**Effect of biaxial strain in the (100) plane on the density of NbAs (I4_1md)**

The target is a density of 8.162 g/cm³ for NbAs (I4_1md), within 0.020 g/cm³. To find the biaxial strain in the (100) plane that gives it, runs with PET-MAD-S 1.6 in UPET 0.3.1 were made. At present, runs can be set up at -2.4, -1.2, 0, +1.2 and +2.4 % only.

Starting at 0 %, the calculation yields 7.936 g/cm³. So far the value is too low. Since stretching a crystal usually lowers its density, the next setting lies on the side that corrects this, and −1.2 % gives 8.040 g/cm³. The last two runs, joined by a straight line, point to about −2.6 %. Taking the nearest setting, −2.4 %, gives 8.149 g/cm³. With this, the search is complete after three runs.